Target: a band gap of 1.396 eV for YHSe (P-6m2), within 0.007 eV. To get there, the strain along [11-20] under uniaxial stress is changed and each run is calculated in SIESTA with AM05. The available settings are 0, +0.8, +1.6 and +2.4 %, and no others can be run.

Starting at +2.4 %, the calculation gives 1.302 eV. With the first run at the end of the range and the result too low, the search can only go one way. +0.8 % comes next and gives 1.396 eV. This meets the target of 1.396 eV. Search ends.